To find the biaxial strain in the (001) plane at which ZrTa6C7 (C2/m) has a volume per atom of 11.190 Å³ (within 0.020 Å³), I ran PBEsol calculations in VASP. We can run the calculations at 0, +1, +2 and +3 % and at no other setting.

The first run is at +2 % and gives 11.483 Å³. So far the value is too high. The next setting follows from the fact that stretching a crystal usually gives it more volume, which points to 0 %. Its result is 11.179 Å³.

With this result inside the tolerance, the search is complete after two runs. The runs, interpolated, place exactly 11.190 Å³ at around +0.07 %.